Finding the biaxial strain in the (110) plane at which BeO (P4_2/mnm) reaches a set mean nearest-neighbour distance

The task is to find the biaxial strain in the (110) plane at which BeO (P4_2/mnm) has a mean nearest-neighbour distance of 1.6512 Å, to within 0.0030 Å. I use r2SCAN+D3(BJ) in the unnamed plane-wave code for the runs. Calculations can be run at 0, +1.5, +3 and +4.5 %, but not at values in between or beyond these.

I start at 0 %, which gives 1.6089 Å. The value so far is too low. Since stretching a crystal usually moves its atoms apart, I moved to +1.5 %, which gave 1.6246 Å.

Drawing a straight line through the last two points, I expect the target at about +4.0 %. The run at +4.5 %, the nearest setting, gives 1.6571 Å. The target lies between the results at +1.5 % and +4.5 %, so I run at +3 %, which lies between them. It gives 1.6406 Å. This search found no setting within the tolerance. The target, 1.6512 Å, lies between the results of the neighbours +3 % and +4.5 %. I keep +4.5 % as the closest, with 1.6571 Å, and a linear estimate between the two gives about +4.0 %.